This section searches 10 crystals of space group R3m for one with a maximum zone-centre phonon frequency without LO shift of 255.45 cm⁻¹. A deviation of 20.00 cm⁻¹ is allowed. Each candidate is calculated separately with PET-OMat-S in UPET 0.3.1.

Earlier calculations give the bulk modulus for every candidate. We collect them in the following table.

```
candidate    bulk modulus (GPa)
Si3Ge5Sn2                 57.72
TiNb3C2N2                274.70
CaCdFe4O8                135.73
AlHgSbSe                  41.87
ZnIn3Pt2                  88.28
HfTi3WC5                 265.73
Hg7Te5Se2                 34.00
Hf6TaC4N3                249.82
Si4GeC5                  199.33
Mg4Cd4Se3S5               49.95
```

We use a trend to guide the search. For crystals of space group R3m, earlier results link a higher bulk modulus to a higher maximum zone-centre phonon frequency without LO shift in most cases.

The search begins with CaCdFe4O8. Its maximum zone-centre phonon frequency without LO shift is 641.92 cm⁻¹. The value lies above the target. A crystal with a lower bulk modulus is therefore next. This is AlHgSbSe, at 41.87 GPa. The result is 333.72 cm⁻¹. This is too high. The next choice is Hg7Te5Se2, which has a lower bulk modulus of 34.00 GPa. Its result is 150.55 cm⁻¹. After three runs, no matching crystal was found. The search rule and the earlier results set the expected bulk modulus between 34.00 GPa and 41.87 GPa. However, no untried candidate has a bulk modulus in this interval. The nearest result belongs to AlHgSbSe, with a value of 333.72 cm⁻¹.